### Minimum direct gap of TiO2 (Pbca) as a function of shear strain between [010] and [001]

Calculations with SIESTA at the LDA level are used to find the shear strain between [010] and [001] at which TiO2 (Pbca) has a minimum direct gap of 2.294 eV ± 0.006 eV. Calculations are available only at 0, +1.8, +3.6 and +5.4 %.

Run 1: 0 %, result 2.240 eV.

+1.8 % is run second. The first run used an extreme setting and gave too low a value, which leaves only settings on one side. The value for +1.8 % is 2.254 eV.

Fitting a straight line to the last two results puts the target near +6.9 %. The run at +5.4 %, the closest available setting, gives 2.361 eV.

A linear estimate based on the last two runs gives +3.1 %. The closest available setting is +3.6 %. It yields 2.294 eV.

With 2.294 eV at +3.6 %, the target of 2.294 eV is met after four runs.